The task is to find the pressure at which HgH6C2 (P2_1/c) has a volume per atom of 10.19 Å³, to within 0.09 Å³. Calculations with HSE06+D3, run in VASP, are used for this. Only the settings 0, 0.5, 1 and 2 GPa can be computed.

Starting at 0 GPa, the calculation gives 11.25 Å³.

Result so far: too high. Physical basis for the next step: pressure lowers the volume per atom. Next setting: 1 GPa, giving 10.17 Å³. The target is reached within the tolerance after two runs, and the search ends here.